**Volume per atom of Cd4TeS3 (P3m1) as a function of biaxial strain in the (0001) plane**

r2SCAN calculations in VASP locate the biaxial strain in the (0001) plane that gives Cd4TeS3 (P3m1) a volume per atom of 27.4 Å³, within 0.1 Å³. The available runs cover -3.6, -2.4, -1.2 and 0 % and no settings in between.

Starting at 0 %, the result is 27.7 Å³. The current result is too high, and stretching a crystal usually gives it more volume. The search therefore tries -1.2 % next and obtains 27.3 Å³. That meets the target of 27.4 Å³ within the tolerance, and the search stops.